## Finding the strain along [100] under uniaxial stress at which YRe2SiC (Cmcm) reaches the wanted transverse strain

The task was to find, by calculation with PET-OMat-S in UPET, the strain along [100] under uniaxial stress at which YRe2SiC (Cmcm) has a transverse strain of 0.25 % within 0.05 %. I should say that runs are possible at -1.5, -0.75, +0.75 and +1.5 % and at nothing in between.

The first run, at −1.5 %, gave 0.51 %. Up to now the value is too high. It is known that a crystal that is stretched in one direction usually shrinks across it. Following that, the search moves on to +0.75 %, where the result is −0.21 %. The linear estimate from the two latest runs is about −0.69 %. At −0.75 %, the nearest setting available, the result was 0.26 %. That meets the target within the tolerance, so there was no need to go further. In all, the search used three runs.